The volume per atom of Zr3Ta4C7 (R3m) depends on the biaxial strain in the (0001) plane. We look for the biaxial strain in the (0001) plane that gives 11.67 Å³, within 0.04 Å³. For this we run r2SCAN calculations in VASP. Settings in between cannot be run. The allowed settings are -4.5, -3, -1.5 and 0 %.

At 0 %, the first run gives 11.90 Å³. The result so far is too high. We know that stretching a crystal usually gives it more volume. So the next run uses −3 %. It gives 11.40 Å³. A linear estimate from the last two runs points to about −1.4 %. We take the nearest setting, −1.5 %. The result is 11.65 Å³. The value lies within the tolerance. We stop after three runs.